Among 11 crystals that contain phosphorus, we looked for a minimum optical phonon frequency of 84.28 cm⁻¹ to within 4.00 cm⁻¹, calculating one candidate at a time with PBEsol in GPAW.

Earlier calculations had given the bulk modulus for every candidate, as shown in the following table.

| candidate | bulk modulus (GPa) |
|---|---|
| Al3In2P5 (Imm2) | 79.0 |
| Al6As5P (Cm) | 74.7 |
| AlIn2As2P (Imm2) | 65.6 |
| Al2PN (P3m1) | 117.1 |
| In3SbP2 (P3m1) | 56.9 |
| CsBe4P3 (P4/mmm) | 56.3 |
| In4SbP3 (I-42m) | 60.6 |
| Lu3InP (Pm-3m) | 72.7 |
| Al2PN (R3m) | 108.9 |
| Al3P2N (P3m1) | 102.5 |
| InCuSn2P4 (I-4) | 74.4 |

The choice followed earlier results for crystals that contain phosphorus, in which a higher bulk modulus was mostly accompanied by a higher minimum optical phonon frequency.

The first candidate was In4SbP3, and its minimum optical phonon frequency came out as 53.75 cm⁻¹. The result fell short of the target, so we went to Al6As5P, whose bulk modulus of 74.7 GPa is higher. It gave 72.76 cm⁻¹. Joining the last two results by a straight line gave a bulk modulus of about 83.2 GPa. We took Al3In2P5, the nearest remaining candidate at 79.0 GPa, and got 60.46 cm⁻¹. For Al3In2P5, the value moved away from the target, which showed that the bulk modulus was not the only factor. We carried on with the search. Since the result was too low, we chose Al3P2N, with a higher bulk modulus (102.5 GPa). Its result was 86.61 cm⁻¹. That matched the target of 84.28 cm⁻¹, and no further crystals were checked.